# Screening crystals that contain lanthanum by band gap

We look for a band gap of 4.498 eV, within 0.200 eV, among 14 crystals that contain lanthanum. One crystal is calculated at a time. The method is r2SCAN+rVV10, and the program is the unnamed code. For reference, the table gives the formation energy of all candidates. The numbers are from earlier calculations.

```
candidate  structure  formation energy (eV/atom)
La2Zr2O7       Fd-3m                     -3.8572
LaNiC2          Amm2                     -0.3947
La4TeSO4        Cmmm                     -3.3752
SrLaZr2O6      I-42m                     -3.5701
La2O3           R-3c                     -3.6772
LaGaBi2O6         R3                     -2.0386
LaAl2GaO6         R3                     -3.0548
La3ScO6           Cm                     -3.7043
SrLaFe2O5     P4/mmm                     -2.5425
LaLuZr2O7       Imma                     -3.8060
LaInBi        I4_1md                     -0.6133
La2TiPbO6        R-3                     -3.0934
La2O3          P-3m1                     -3.7401
La3YO6            Cm                     -3.7593
```

The choice of candidate relies on earlier results for crystals that contain lanthanum. In those results, the band gap is mostly smaller where the formation energy is higher.

The search starts with LaLuZr2O7. The result is 3.558 eV. The result is below the target. The next candidate should have a lower formation energy. That is La2Zr2O7, at -3.8572 eV/atom, which gives 4.510 eV. This crystal is the one that was searched for.